Suppose we need In2Au (antifluorite) with a maximum zone-centre phonon frequency without LO shift of 125 cm⁻¹, within 1 cm⁻¹. Which pressure achieves this? Calculations with PBEsol in VASP will tell. Calculations are available only at the following settings: 0, 1, 2, 3 and 4 GPa.

Starting at 0 GPa, the calculation yields 121 cm⁻¹. Here the first result is too low, and it came from an extreme setting. That leaves settings on one side only. Taking 2 GPa next, we obtain 129 cm⁻¹. The linear estimate from the last two runs is about 1.0 GPa. Taking the nearest setting, 1 GPa, we find 125 cm⁻¹. We have reached the target of 125 cm⁻¹ within the tolerance, so we stop.